## Search of crystals of space group C222 for a wanted band gap

To find a crystal among 10 crystals of space group C222 with a band gap of 2.3 eV (within 0.1 eV), I calculated candidates one at a time using r2SCAN in GPAW 26.7.0.

For each candidate, the formation energy is available from earlier calculations:

| candidate | formation energy (eV/atom) |
|---|---|
| ZrTi3O8 | -3.39 |
| Nb2MoSi6 | -0.49 |
| TiGe2O6 | -2.17 |
| In8CuAg3 | -0.04 |
| HfW2Si6 | -0.29 |
| ZrTi3S8 | -1.45 |
| In6AsP5 | -0.39 |
| ZrTi3Se8 | -1.18 |
| ScNb2AlO8 | -3.16 |
| MgZnCd3Te4Se | -0.69 |

For crystals of space group C222, earlier results suggest that a higher formation energy usually comes with a smaller band gap, so the choice follows that trend.

I began with MgZnCd3Te4Se and got a band gap of 1.4 eV. With the last result too low, ZrTi3Se8 follows (formation energy -1.18 eV/atom, which is lower), and it gives 0.0 eV. That moved away from the target for ZrTi3Se8, so the rule based on formation energy clearly has limits. Since the result is below the target, I picked ScNb2AlO8, with a lower formation energy of -3.16 eV/atom, and got 2.3 eV. Close enough: this is the crystal that was wanted.